For Mo2TeSe3 (P3m1), the strain along [0001] under uniaxial stress is sought at which the transverse strain equals -0.095 % to within 0.010 %. The calculations use PET-MAD-S 1.6+D3(BJ) in UPET 0.3.1. Runs can be carried out at the following settings only: -1.5, -0.75, +0.75 and +1.5 %.

The search begins at -1.5 %, with a result of 0.125 %.

As a crystal that is stretched in one direction usually shrinks across it, and the present result is too high, the setting +0.75 % lies on the appropriate side. Its run gives -0.047 %.

A linear estimate through the two latest runs gives about +1.38 %. The run at the nearest setting, +1.5 %, yields -0.094 %.

The result lies within the tolerance of the target value, so the search is complete after three runs.

The table below records each run in the order performed.

| strain (%) | transverse strain (%) |
|---|---|
| -1.5 | 0.125 |
| 0.75 | -0.047 |
| 1.5 | -0.094 |